For SiO2 (rutile), the biaxial strain in the (001) plane is to be found at which the minimum direct gap comes to 4.95 eV ± 0.03 eV. Each setting is calculated with PBE+D3(BJ) in Quantum ESPRESSO 7.5. Calculations are available only at the following settings: -1.5, 0, +1.5 and +3 %.

We begin at 0 %, which yields 5.36 eV. The result exceeds the target. With only one run the direction is unclear, so +1.5 % is tried as a second point and gives 5.13 eV. From the last two results a linear estimate of +2.7 % follows. The nearest available setting to this is +3 %, which gives 4.93 eV. This value satisfies the tolerance, so the protocol stops at this point.